Setting the c-axis lattice thermal conductivity at 300 K of Ga3AsP2 (P3m1): a search over biaxial strain in the (0001) plane

At which biaxial strain in the (0001) plane does the c-axis lattice thermal conductivity at 300 K of Ga3AsP2 (P3m1) reach 33.5 W/(m K), within 0.1 W/(m K)? This is answered with PBEsol calculations in VASP 6.6.1. The available settings are limited to -2.25, -1.5, -0.75 and 0 %.

The search begins at 0 %, with a result of 31.8 W/(m K).
The first run used the setting at one end of the range, and its value came out too low. That leaves only the settings on one side, so -0.75 % is tried next. It gives 32.4 W/(m K).
From a straight line through the two latest results, the target is expected near -2.13 %. At -2.25 %, the nearest setting available, the result is 33.5 W/(m K).
The result lies within tolerance. Total: three runs.